# Matching a chosen ionisation energy among films with (11-20) faces: a worked exercise

Exercise: search 11 films with (11-20) faces for an ionisation energy of 5.6 eV. The tolerance is 0.1 eV. We calculate one candidate at a time with HSEsol in VASP 6.6.1. All crystal structures had been optimized with r2SCAN before the calculations.

We already know the band gap for every candidate from earlier calculations. They are collected in the following table.

| candidate | crystal structure | film | band gap (eV) |
|---|---|---|---|
| MgZnO2(11-20) | R-3m | 7.5 Å | 2.2 |
| KHgAs(11-20) | P6_3/mmc | 9.0 Å | 1.4 |
| Si2Ge2SnC(11-20) | P3m1 | 7.6 Å | 0.4 |
| AlBN2(11-20) | P3m1 | 10.0 Å | 3.8 |
| B3SbAs2(11-20) | P3m1 | 7.0 Å | 1.0 |
| InAs(11-20) | wurtzite | 4.3 Å | 2.4 |
| ScInO3(11-20) | R3c | 10.8 Å | 3.4 |
| AlGeP(11-20) | P3m1 | 9.8 Å | 0.8 |
| Al3AsPN(11-20) | P3m1 | 7.3 Å | 2.1 |
| InCdSbS(11-20) | R3m | 8.8 Å | 1.8 |
| GeSnTeSe(11-20) | R3m | 4.2 Å | 1.4 |

Earlier results for films with (11-20) faces show a trend. Those with a larger band gap mostly have a higher ionisation energy. We use this to guide the choice.

Step 1: calculate InAs(11-20). The result is 5.8 eV.

Too high. Next comes Al3AsPN(11-20), with a smaller band gap of 2.1 eV. It yields 5.8 eV.

The result exceeds the target. The next candidate should have a smaller band gap. We take InCdSbS(11-20), whose band gap is 1.8 eV, and obtain 5.5 eV.

This lies within the tolerance. The search therefore stops at this crystal.